**InAs (zinc blende): shear modulus against share of As replaced by P**

For InAs (zinc blende), the shear modulus should be 27.17 GPa, within 0.40 GPa. Which share of As replaced by P gives this? MACE-MPA-0 calculations in MACE are used to find out. We can run the calculation at 0, 25, 50, 75 and 100 % only.

Start at 50 %. The result is 24.39 GPa. This is too low. One run does not show which way to go. So a second run is made at 0 %. It gives 20.47 GPa. A straight line through the last two runs reaches the target at about 85 %. The nearest available setting is 75 %. It gives 26.32 GPa. Right direction, not far enough. We continue to 100 % and get 28.54 GPa. The search ends without a match. 27.17 GPa falls between the results of the neighbouring settings 75 % and 100 %, but neither is within the tolerance. The closest is 75 %, at 26.32 GPa. Interpolating in a straight line gives about 85 %.